## Solving for the biaxial strain in the (0001) plane at which WMoSe2S2 (P-6m2) reaches a target density

We seek the biaxial strain in the (0001) plane at which WMoSe2S2 (P-6m2) has a density of 8.192 g/cm³, within 0.030 g/cm³. The calculations use LDA in GPAW 26.7.0. The available settings are -4.5, -3, -1.5 and 0 %. No others can be used.

The first run is at 0 %. It gives 7.651 g/cm³.

The value so far is too low. We know that stretching a crystal usually lowers its density. The next setting is therefore −3 %. It gives 8.018 g/cm³.

A straight line through the last two runs reaches the target at about −4.4 %. The nearest available setting is −4.5 %. It gives 8.209 g/cm³.

The result is close enough to 8.192 g/cm³. No further run is needed.

All runs from the steps above are collected below in the order in which they were made.

```
strain (%)  density (g/cm³)
0                     7.651
−3                    8.018
−4.5                  8.209
```